## Identification of a crystal with a specified bulk modulus among crystals of three elements

One of 14 crystals of three elements with a bulk modulus of 195.8 GPa, within a tolerance of 6.0 GPa, is sought. The candidates are calculated in turn with PBE, using VASP. For each candidate, the mean nearest-neighbour distance has already been calculated. The values are given below.

```
candidate         structure  mean nearest-neighbour distance (Å)
YCoO3      cubic perovskite                                 2.02
InNi4Sb               P-6m2                                 2.53
Y2ZnRh               P4/mmm                                 3.01
FePb2H6               Fm-3m                                 1.84
LiBiO3                 R-3c                                 1.97
LaLuF6                 P2/m                                 2.27
GaInN2               P4/mmm                                 2.26
K3TlCl4               Pm-3m                                 3.21
Mg3GeO4                Cmmm                                 2.16
AlMoN2                 P3m1                                 1.92
LiAgO                P4/mmm                                 2.10
MnCdTe2                 R3m                                 2.77
In3SbP2                Imm2                                 2.63
ZnCd3Se4               Pmm2                                 2.59
```

Earlier results for crystals of three elements show that those with a larger mean nearest-neighbour distance mostly have a lower bulk modulus. This is used to guide the choice of candidates. A value of 206.9 GPa results for AlMoN2, the first candidate. To lower the result, a crystal with a larger mean nearest-neighbour distance is required, and YCoO3, with 2.02 Å, is selected. It gives 195.1 GPa. With this, the crystal that was sought has been found.